Among 15 crystals that contain aluminium, a crystal with a formation energy of -0.5285 eV/atom, within 0.1000 eV/atom, was sought. Candidates were calculated one after another using r2SCAN in VASP.

Earlier calculations had already given mean nearest-neighbour distance for every candidate. These values are listed below.

<table>
<tr><th>candidate</th><th>structure</th><th>mean nearest-neighbour distance (Å)</th></tr>
<tr><td>NbAl5AgW2</td><td>Fmm2</td><td>2.624</td></tr>
<tr><td>AlIn2Sb3</td><td>C222_1</td><td>2.734</td></tr>
<tr><td>HfAl2SnO6</td><td>P4/mmm</td><td>1.974</td></tr>
<tr><td>Al2GaAs3</td><td>P-3m1</td><td>2.635</td></tr>
<tr><td>AlGa2As3</td><td>Imm2</td><td>2.454</td></tr>
<tr><td>Al5Ga3Sb7As</td><td>P1</td><td>2.609</td></tr>
<tr><td>Y6ScAlN8</td><td>R-3m</td><td>2.363</td></tr>
<tr><td>Al2SnPbO6</td><td>I-42m</td><td>1.996</td></tr>
<tr><td>Al2GaP2N</td><td>Imm2</td><td>2.167</td></tr>
<tr><td>Al4AsP3</td><td>Cm</td><td>2.377</td></tr>
<tr><td>TiTaAl2</td><td>Pmmm</td><td>2.818</td></tr>
<tr><td>Al5InN6</td><td>Cm</td><td>1.904</td></tr>
<tr><td>LaAlO3</td><td>R-3c</td><td>2.025</td></tr>
<tr><td>ScAl2InN4</td><td>Pm</td><td>1.942</td></tr>
<tr><td>Al2Ga3InSb3N3</td><td>P31m</td><td>2.181</td></tr>
</table>

In earlier results for crystals that contain aluminium, a higher formation energy was mostly found where the mean nearest-neighbour distance was larger. This trend guided the search.

The search began with TiTaAl2, whose formation energy came out as -0.3774 eV/atom.

The value was too high. The search moved to a smaller mean nearest-neighbour distance with AlIn2Sb3 (2.734 Å), which gave -0.2463 eV/atom.

Contrary to the rule of thumb, AlIn2Sb3 moved the result away from the target. This showed that mean nearest-neighbour distance alone did not decide the outcome, and the search went on. Since the last result exceeded the target, Al2GaAs3 was tried next, as its mean nearest-neighbour distance of 2.635 Å was smaller. It gave -0.1890 eV/atom.

Al2GaAs3 went against the expected trend, moving the result away from the target. Since mean nearest-neighbour distance did not account for this alone, the search continued. To bring the value down toward the target, Al5Ga3Sb7As was taken next for its smaller mean nearest-neighbour distance of 2.609 Å. The result was -0.2677 eV/atom.

To bring the value down toward the target, AlGa2As3 was taken next for its smaller mean nearest-neighbour distance of 2.454 Å. The result was -0.5125 eV/atom.

This crystal was accepted as the one sought, which ended the search.